Which of 9 crystals that contain silicon has an effective electron mass of 0.296 mₑ, within 0.010 mₑ? We calculated the effective electron mass with PBEsol in the unnamed plane-wave code, one candidate at a time. We list below the band gap of each candidate. The values come from earlier calculations.

| candidate | structure | band gap (eV) |
|---|---|---|
| MgSiAsP | I2_12_12_1 | 1.09 |
| MgBeSi2As4 | I-4 | 1.05 |
| Si2GeN4 | P2_1/m | 3.62 |
| HfSiN2O | Cc | 3.75 |
| ZrSiGe2O8 | P3m1 | 3.21 |
| Si4GeC5 | R3m | 1.10 |
| TiSi4GeN8 | Pm | 2.06 |
| Sc2GaInSiO8 | Cm | 2.93 |
| Si4SnC5 | Cm | 0.95 |

Earlier results for crystals that contain silicon show that those with a larger band gap mostly have a larger effective electron mass. We used this to guide the choice.

For MgBeSi2As4, the first candidate, the effective electron mass is 0.440 mₑ. The value is too high. The next candidate, Si4SnC5, has a smaller band gap of 0.95 eV and gives 0.294 mₑ. Its value matches 0.296 mₑ within the tolerance, so this crystal is the one we looked for.